We determine the biaxial strain in the (0001) plane for which the density of YOs2 (P6_3/mmc) comes to 15.237 g/cm³, within 0.040 g/cm³, by a sequence of calculations with r2SCAN in VASP. At settings other than -4.5, -3, -1.5 and 0 %, no runs could be done.

The search begins at 0 %, where the result is 14.530 g/cm³. The current result is too low, and stretching a crystal usually lowers its density. This fixes the side on which the next setting is chosen. At -3 % the calculation gives 14.988 g/cm³. A straight line through the last two runs reaches the target at about -4.6 %. The nearest available setting is -4.5 %, which gives 15.240 g/cm³. With this value the tolerance is met, and the search is complete.